This section determines which pressure brings the mean nearest-neighbour distance of ScAlO3 (R3c) to 1.912 Å within 0.001 Å, using PBEsol in GPAW 26.7.0. Calculations are available only at 0, 2, 4 and 6 GPa.

A first calculation at 4 GPa yields 1.905 Å. So far the value is too low. It is known that pressure usually brings the atoms closer together. The next run accordingly used 2 GPa and obtained 1.911 Å. This meets the target 1.912 Å within the tolerance, and no further run is needed.